A formation energy of -1.7622 eV/atom, within 0.1000 eV/atom, is sought among 11 crystals that contain tin. Candidates are calculated one after another with PBEsol in VASP. The table lists the candidates with their known mean atomic mass.

```
candidate,mean atomic mass (u)
Sn2SN2 (Immm),59.5
BaSr3Sn4O12 (Pmm2),53.4
Zr4Ti3SnO16 (Pmm2),36.8
Y2SnPbO6 (R-3),60.0
Mg2Sn (antifluorite),55.8
Si3Sn2Pb3 (R3m),117.9
BeSnAs2 (R3m),69.4
HgSnPb2Te3Se (Pm),149.4
NaLaSn2O6 (Imm2),49.5
SiGeSn2O8 (R3m),38.8
Ge2SnS3 (Immm),60.0
```

The search was guided by earlier results for crystals that contain tin. In these, the formation energy is mostly higher where the mean atomic mass is higher.

1. The first calculation, for Mg2Sn, gives -0.2179 eV/atom.
2. This lies above the target. A lower mean atomic mass is needed. SiGeSn2O8 has 38.8 u and gives -1.7195 eV/atom.

This is the crystal that was looked for. No further crystals were checked.